## Determination of the pressure at which Rh (fcc) attains a specified density

The task is to find the pressure at which Rh (fcc) has a density of 12.77 g/cm³, to within 0.02 g/cm³. The answer is sought through PBEsol calculations in VASP 6.6.1. Runs can be performed only at 0, 2.5, 5, 7.5 and 10 GPa.

The search begins at 0 GPa, which gives 12.66 g/cm³. The last value was too low, and pressure raises the density. Accordingly, 5 GPa is tried next and yields 12.87 g/cm³. Linear estimation from the last two runs suggests 2.6 GPa. Taking the nearest available setting, 2.5 GPa, one obtains 12.77 g/cm³. That result lies within the tolerance, and the search is complete.

The runs described above are listed below in the order in which they were carried out.

```
pressure (GPa),density (g/cm³)
0,12.66
5,12.87
2.5,12.77
```